Crystals that contain caesium: search for a given minimum direct gap

Goal: find among 14 crystals that contain caesium a crystal whose minimum direct gap is 1.63 eV, within 0.20 eV. Each candidate was calculated separately with LAK in VASP. Before these calculations, all structures had already been relaxed with PBE. The candidates and their already known mean atomic masses were as follows.

```
candidate	mean atomic mass (u)
Cs2PbF6 (Fm-3m)	65
Cs2Zn3SN2 (P6/mmm)	65
CsNaTa2O6 (P4/mmm)	61
Cs2GaTlI3F3 (R3m)	98
Cs2Sr2Br3Cl3 (P-4m2)	79
Cs2ZnSnBr6 (I4/m)	93
CsSnBr2Cl (P4/mmm)	89
Cs3KAg2Sb2 (Pm)	112
CsPbI2Cl (P4/mmm)	126
Cs2SnPbBr3Cl3 (Pm)	94
Cs2TiCl6 (Fm-3m)	58
CsLuTeSe (Pmm2)	129
CsPH2O4 (P2_1/m)	29
Cs2GeSnI6 (P4/m)	122
```

For crystals that contain caesium, earlier results indicated that the minimum direct gap is mostly smaller where the mean atomic mass is higher. The choice was guided by this.

A first calculation for CsNaTa2O6 gave 2.83 eV. This was too high, so a crystal with a higher mean atomic mass came next: Cs2Sr2Br3Cl3, whose mean atomic mass is 79 u. It gave 5.21 eV. Against the rule of thumb, Cs2Sr2Br3Cl3 took the result further from the target. The mean atomic mass alone did not decide it, and we continued. Since the result was too high, we chose CsLuTeSe, with a higher mean atomic mass (129 u). Its result was 1.69 eV. It was within the tolerance, so this crystal was the one sought and the search stopped.